Aim: find which of 8 crystals of space group P3m1 reaches an effective hole mass of 0.46 mₑ, give or take 0.01 mₑ. Method r2SCAN, program VASP, one crystal at a time.

Table of band gap for the candidates, taken from earlier calculations:

```
candidate,band gap (eV)
Zn8Se3S5,2.028
Mg3Zn3Te5Se,1.449
Zn8TeSe3S4,0.757
B2PN,0.665
Mg3Zn2CdTe6,1.631
Mg5HgS6,1.795
Al2InAsP2,1.704
Ge3TeSeS,0.580
```

Earlier results for crystals of space group P3m1 show that those with a larger band gap mostly have a larger effective hole mass. I use this to choose the next candidate.

First candidate: Mg3Zn3Te5Se. Its effective hole mass comes out as 0.38 mₑ. Too low, so next a crystal with a larger band gap: Zn8Se3S5, at 2.028 eV. It gives 0.46 mₑ. That is the one. I stop here.